The question in this part is which of 12 crystals of space group R3m that contain carbon has an elastic constant C12 of 107.40 GPa, within 4.00 GPa, where the elastic constant C12 is calculated for one candidate at a time with PET-MAD-S 1.6 in UPET.

For each of the candidates, the formation energy had already been calculated previously, and the values are listed below.

| candidate | formation energy (eV/atom) |
|---|---|
| Si5Ge5Sn2C2 | 0.34 |
| Ge4Sn2Pb3C | 0.44 |
| Si3Ge4Pb2C | 0.49 |
| Zr4HfCN4 | -1.82 |
| Al2TeC | -0.07 |
| ZrMoSiC | -0.46 |
| Ti4VC2N3 | -1.50 |
| TiSi4C5 | -0.29 |
| TiMoSiC | -0.52 |
| Ta2NbWC4 | -0.49 |
| Ti4WC2N3 | -1.31 |
| HfMoSiC | -0.47 |

Previous results for crystals of space group R3m that contain carbon reveal a tendency for a higher formation energy to accompany a lower elastic constant C12, and the candidates were chosen with this in mind.

1. Starting with ZrMoSiC, the elastic constant C12 comes out as 124.19 GPa.
2. Because the last result is too high, Al2TeC was taken next, as its formation energy of -0.07 eV/atom is higher, and the calculation gives 35.33 GPa.
3. This is too low, so the next candidate should have a lower formation energy: TiSi4C5, with a formation energy of -0.29 eV/atom, which gives 105.56 GPa.

Since this result lies within the tolerance, this crystal is the one being looked for, and the search was complete after three runs.